Calculations with REBO in LAMMPS serve to find the biaxial strain in its plane that brings the mean nearest-neighbour distance of MoS2 (single layer) to 2.427 Å, to within 0.002 Å. Calculations are available only at -2.4, -1.2, 0, +1.2 and +2.4 %, so the answer must be chosen from these settings.

In the first run, at 0 %, the value obtained is 2.444 Å. It is known that stretching a crystal usually moves its atoms apart. The present value is too high, so the search moves to -1.2 % and obtains 2.435 Å.

A straight line through the last two runs reaches the target near -2.3 %. The nearest available setting, -2.4 %, gives 2.426 Å. This meets the target of 2.427 Å within the tolerance, and no further runs are needed.